We sought the biaxial strain in the (0001) plane at which MgZnSeS (P3m1) had a band gap of 1.52 eV, within 0.01 eV, and answered the question with PBE in FLEUR. No settings other than -1.5, 0, +1.5 and +3 % could be used for the runs.

A first run was made at 0 %. It gave 1.66 eV. As the result lay above the target and the direction was not yet known, a second run was made at −1.5 %. This gave 1.68 eV. Since the last step had gone in the wrong direction, +1.5 %, on the other side, was taken next. It gave 1.63 eV. The change had been in the right direction but too small. A run further on, at +3 %, gave 1.53 eV. Since the value was within the tolerance, the search concluded, having required four runs in all.